# Locating a crystal with a set change in volume per atom among point defects in crystals that contain nitrogen

This report covers a search among 8 point defects in crystals that contain nitrogen for a change in volume per atom of 2.3 % within 0.1 %. Each candidate is calculated separately with HSE06 in the unnamed code. Starting point: distance to the site's neighbours per candidate, from earlier calculations.

| candidate | crystal structure | defect | mean distance to neighbours (Å) |
|---|---|---|---|
| Hf2TiN3 | P2_1/m | 25% Zr | 2.2643 |
| ZrN | rock salt | Sb-doped, cell of 32 atoms | 2.3044 |
| Al3AsN2 | I-4m2 | 11.1% Se, −0.75% biaxial strain in the (001) plane | 2.3968 |
| ZrHfN2 | P-6m2 | Ta-doped, cell of 36 atoms | 2.2243 |
| Zr3SiGe2N8 | Imm2 | Nb-doped, cell of 28 atoms | 2.1340 |
| NbN | WC type | 25% Mo | 2.1965 |
| TiN | rock salt | Gd-doped, cell of 32 atoms | 2.2550 |
| MoN | P6_3/mmc | K-doped, cell of 32 atoms | 2.3475 |

Earlier results for point defects in crystals that contain nitrogen show that those with a larger distance to the site's neighbours mostly have a larger change in volume per atom. This guides the choice of candidates.

Hf2TiN3 with 25% Zr is calculated first and gives 0.3 %. The result is too low. K-doped MoN, with a larger distance to the site's neighbours (2.3475 Å), follows and gives 2.2 %. This is the crystal that was looked for, and the search ends.